# Selecting from crystals that contain mercury by maximum zone-centre phonon frequency without LO shift

Of 11 crystals that contain mercury, one was sought with a maximum zone-centre phonon frequency without LO shift of 176 cm⁻¹, within 10 cm⁻¹. The maximum zone-centre phonon frequency without LO shift was calculated candidate by candidate, using PBE in GPAW 26.7.0. Before the runs, the mean atomic mass of all candidates was available, as follows.

```
candidate  structure  mean atomic mass (u)
CuAuHgI4        P222                138.39
MnHg       CsCl type                127.76
ZnHgTeS         Pmm2                106.41
ZnBeHgTe3       P3m1                109.63
HgPb2TeO6      Fm-3m                 83.86
CdHgTeSe        Pmm2                129.89
ZnHgTeS          R3m                106.41
ZnHgS2           R3m                 82.52
HgCdSe2          R3m                117.74
Hg2AsCl         P3m1                127.89
CuHg       CsCl type                132.07
```

Earlier results for crystals that contain mercury showed that those with a higher mean atomic mass mostly had a lower maximum zone-centre phonon frequency without LO shift. This guided the choice of candidates.

First candidate: HgPb2TeO6. Its maximum zone-centre phonon frequency without LO shift came out as 698 cm⁻¹.

Since the value was too high, the next candidate needed a higher mean atomic mass. CuAuHgI4, at 138.39 u, was run and gave 128 cm⁻¹.

From a straight line through the last two points, the target lay at a mean atomic mass of about 133.80 u. CuHg, at 132.07 u, was the closest match left, and it gave 126 cm⁻¹.

The run on CuHg did not follow the rule of thumb and took the result away from the target. Other factors besides the mean atomic mass were at work. The search went on. Result too low. Moved to a lower mean atomic mass with Hg2AsCl (127.89 u): 181 cm⁻¹.

The value fell within the tolerance, so the search ended with this crystal.